At what biaxial strain in the (0001) plane does MgZn4O5 (P3m1) reach a volume per atom of 12.43 Å³, within 0.01 Å³? Calculations with MACE-MPA-0 in MACE can answer that, as follows. The set of settings is fixed at -1, -0.5, 0, +0.5 and +1 %, and runs outside that set are not possible.

Starting at 0 %, the calculation gives 12.36 Å³.

The value so far is too low. Since stretching a crystal usually gives it more volume, the next setting to try is +0.5 %, which gives 12.42 Å³.

That is within tolerance of the target, so the search stops here.